The aim is to find, among 11 crystals of space group Cm, one with a minimum direct gap of 0.892 eV ± 0.070 eV. Candidates are calculated one by one with PBE in GPAW 26.7.0. Before these calculations, all structures had been relaxed with PBEsol. For each candidate, the mean atomic mass is known in advance. The values are:

| candidate | mean atomic mass (u) |
|---|---|
| AlGaIn2Se6 | 80 |
| AlGaIn4P6 | 62 |
| YSc2Al3N6 | 29 |
| Al3GaO6 | 25 |
| Sc2Ge2Te3Se2 | 86 |
| YSc2In3N6 | 51 |
| YSc2Ga3N6 | 39 |
| AlGaIn2P4 | 56 |
| Mg3ZnO4 | 25 |
| Sc2AlGaO6 | 28 |
| Al4SbAs3 | 57 |

Among crystals of space group Cm, earlier results link a higher mean atomic mass to a smaller minimum direct gap in most cases. We use this to choose.

First candidate: Sc2AlGaO6. Result: 2.902 eV. The result exceeds the target. We move to AlGaIn4P6, with a higher mean atomic mass of 62 u, and get 1.064 eV. To bring the value down, a crystal with a higher mean atomic mass is chosen. This is AlGaIn2Se6 (80 u), which gives 1.209 eV. This goes against the rule of thumb: AlGaIn2Se6 moved the value away from the target. So the mean atomic mass alone does not decide it. We continue. To bring the value down, a crystal with a higher mean atomic mass is chosen. This is Sc2Ge2Te3Se2 (86 u), which gives 0.895 eV. This meets the target of 0.892 eV. The search ends here.